This search looked for the strain along [001] under uniaxial stress that gave Ga3InO6 (Cm) a band gap of 1.61 eV, within 0.01 eV. The band gap was calculated with PBE, using VASP 6.6.1. Because runs were possible at 0, +0.8, +1.6 and +2.4 % only, the search was restricted to this set of settings.

At 0 %, the first calculation gave 1.63 eV. The value from the first run was too high, and that run had been made at one end of the range of settings. This left only settings on one side, and of these +1.6 % was run next, giving 1.57 eV. A linear estimate from the last two runs put the target at about +0.53 %. The closest setting available was +0.8 %, and the run there gave 1.60 eV. This met the target of 1.61 eV within the tolerance, so the search was complete.